This search looks for the biaxial strain in the (0001) plane that brings the density of SiSnC2 (R3m) to 5.386 g/cm³, to within 0.010 g/cm³, using PET-OMAD-S in UPET 0.3.1. Because runs can only be performed at 0, +0.8, +1.6 and +2.4 %, the question comes down to choosing among these settings.

The first run, at 0 %, gives 5.429 g/cm³. It is known that stretching a crystal usually lowers its density. Since the value found so far is too high, the search shifts accordingly to +1.6 %, where the result is 5.295 g/cm³. On a linear estimate, the target lies at about +0.51 %. The nearest setting that can be used is +0.8 %, and it gives 5.360 g/cm³. No available setting delivers the target of 5.386 g/cm³ within the tolerance. It lies between the results of the neighbouring settings 0 % and +0.8 %, of which +0.8 % is closer at 5.360 g/cm³. Drawing a straight line between those two results suggests the target would be met at around +0.50 %.